# Finding the strain along [1-100] under uniaxial stress at which ZrRuMo4N6 (P3m1) reaches a target uniaxial stress

In this section I look for the strain along [1-100] under uniaxial stress that brings the uniaxial stress of ZrRuMo4N6 (P3m1) to 6.5 GPa, within 0.7 GPa, with calculations done in Quantum ESPRESSO 7.5 at the PBE level. Only the settings -2, -1, +1 and +2 % were available for the runs.

I started with a run at -1 %, which gives -3.5 GPa. It is known that more stretching needs more tensile stress. As the current value was too low, this pointed towards +1 %, and that run returned 3.3 GPa.

Drawing a straight line through the last two results, the target would be reached at about +1.9 %. The closest setting available is +2 %, and it gives 6.4 GPa. That is within the tolerance, so this run concluded the search.

The table below lists all of the runs described above, in the order in which they were carried out.

| strain (%) | uniaxial stress (GPa) |
|---|---|
| -1 | -3.5 |
| 1 | 3.3 |
| 2 | 6.4 |